## Control of the thickness of a film with (110) faces to set the mean nearest-neighbour distance of InAs (zinc blende)

We determine the thickness of a film with (110) faces at which the mean nearest-neighbour distance of InAs (zinc blende) reaches 2.584 Å within 0.002 Å, using PBEsol calculations in GPAW 26.7.0. Calculations are available only at the following settings: 4.3, 8.6, 12.9 and 17.2 Å.

The first run, at 17.2 Å, gives 2.621 Å.

With the first result, obtained at the end of the range, exceeding the target, the remaining candidates all lie on one side. 12.9 Å follows and yields 2.618 Å.

Since the previous step was too small, the next setting is 8.6 Å, with 2.617 Å.

The last step moved toward the target but not far enough. The next run, at 4.3 Å, gives 2.584 Å.

As this is within tolerance of the target value, no further runs are needed.